The aim is to determine the biaxial strain in the (001) plane for which CrW3Mo2N6 (C2/m) attains a maximum atomic spin moment of 2.51 μB, within a tolerance of 0.02 μB. The calculations are carried out in VASP with r2SCAN+rVV10. The calculations start from structures that had already been relaxed at the PBE level. Calculations are available only at the following settings: -1.2, 0, +1.2 and +2.4 %.

The initial setting is +2.4 %, and the corresponding result is 2.61 μB. At the extreme setting used first, the value was too high. This leaves only the settings on one side to be tried. The run at +1.2 % gives 2.56 μB. A straight line through the last two runs reaches the target at about 0.0 %. The nearest available setting is 0 %, which gives 2.51 μB. With this result inside the tolerance, the search is complete after three runs.

Each of the preceding runs appears below, listed in the order of calculation.

| strain (%) | max. spin moment of an atom (μB) |
|---|---|
| 2.4 | 2.61 |
| 1.2 | 2.56 |
| 0 | 2.51 |